Finding a target band gap among crystals of space group Pnma

This section looks for a band gap of 0.879 eV, within 0.200 eV, among 9 crystals of space group Pnma. We compute the band gap of each candidate separately, with r2SCAN+rVV10 in VASP. These calculations start from structures relaxed beforehand with HSE06+D3. We already know the mean atomic mass of every candidate. The values are listed here.

\begin{tabular}{lr}
\hline
candidate & mean atomic mass (u) \\
\hline
As2Se3 & 77.35 \\
Se2C & 56.65 \\
Sb2Se3 & 96.09 \\
H4CN2O & 7.51 \\
HgO & 108.29 \\
Te2C & 89.07 \\
CS2 & 25.38 \\
CO2 & 14.67 \\
Sb2S3 & 67.94 \\
\hline
\end{tabular}

Earlier work on crystals of space group Pnma shows a trend. A higher mean atomic mass mostly comes with a smaller band gap. The next candidate is chosen with this in mind.

The search begins with Sb2S3, which gives a band gap of 1.471 eV.

The result is too high. We turn to a higher mean atomic mass and choose As2Se3 (77.35 u). It yields 0.900 eV.

With 0.900 eV, As2Se3 meets the target. The search ends after two runs.